Adjusting strain along [1-100] under uniaxial stress to reach a target density in W4Te3S5 (P3m1)

To find the strain along [1-100] under uniaxial stress at which W4Te3S5 (P3m1) has a density of 8.86 g/cm³ within 0.01 g/cm³, runs at several settings are calculated with PBE+D3(BJ) in VASP. Calculations are available only at -1, 0, +1 and +2 %.

The first run, at 0 %, gives 8.97 g/cm³. So far the value is too high. It is known that stretching a crystal usually lowers its density, and this points to +1 % as the next setting. The calculation there gives 8.92 g/cm³.

On a straight line through the last two runs, the target falls at roughly +2.2 %. The next run is therefore at +2 %, which gives 8.86 g/cm³. The target is reached within the tolerance, and the search finishes here.